Finding the biaxial strain in the (0001) plane at which AlInO3 (R32) reaches a target band gap

At which biaxial strain in the (0001) plane the band gap of AlInO3 (R32) comes to 2.51 eV, within 0.01 eV, is settled here by calculations with PBE in FLEUR MaX-R8.1. Before these calculations, all structures were relaxed with PBEsol. Only the settings -0.5, 0, +0.5 and +1 % were available for the runs.

First, -0.5 % is tried, giving 2.65 eV. A value that is too high at an end of the range leaves just one direction to go. So the search moves to 0 %. This run gives 2.58 eV. A straight line through the last two runs reaches the target at about +0.50 %. The nearest available setting is +0.5 %, and it gives 2.51 eV. Since this result is close enough to the target of 2.51 eV, the search ends.